To identify which of 11 crystals of space group C222_1 had a density of 5.0 g/cm³ within 0.1 g/cm³, the candidates were calculated individually with r2SCAN in the unnamed plane-wave code.

For all candidates, the mean atomic mass was available beforehand. The values are listed below.

<table>
<tr><th>candidate</th><th>mean atomic mass (u)</th></tr>
<tr><td>SiSe2</td><td>62.01</td></tr>
<tr><td>AlGa2AsP2</td><td>50.55</td></tr>
<tr><td>GeSe2</td><td>76.86</td></tr>
<tr><td>TiO2</td><td>26.62</td></tr>
<tr><td>GeO2</td><td>34.88</td></tr>
<tr><td>NaLiGa2Se4</td><td>60.66</td></tr>
<tr><td>SiO2</td><td>20.03</td></tr>
<tr><td>SiCO4</td><td>17.35</td></tr>
<tr><td>Mg2CdHg2Te5</td><td>120.02</td></tr>
<tr><td>SiGe2</td><td>57.78</td></tr>
<tr><td>SiS2</td><td>30.74</td></tr>
</table>

For crystals of space group C222_1, previous results indicated that the mean atomic mass and the density mostly rose together, those with a higher mean atomic mass having a higher density. This informed the selection.

For NaLiGa2Se4, the first candidate, the calculated density was 3.9 g/cm³.

Being too low, the result led to the choice of GeSe2, a crystal with a higher mean atomic mass of 76.86 u, which yielded 4.1 g/cm³.

To raise the result, a candidate with a higher mean atomic mass was selected, namely Mg2CdHg2Te5 (120.02 u). It gave 5.7 g/cm³.

After three runs, the search was closed without a result. The rule that guided it, applied to the values already obtained, called for a mean atomic mass between 76.86 u and 120.02 u. No candidate that remained untried fell within these bounds, and the nearest value found was 5.7 g/cm³, for Mg2CdHg2Te5.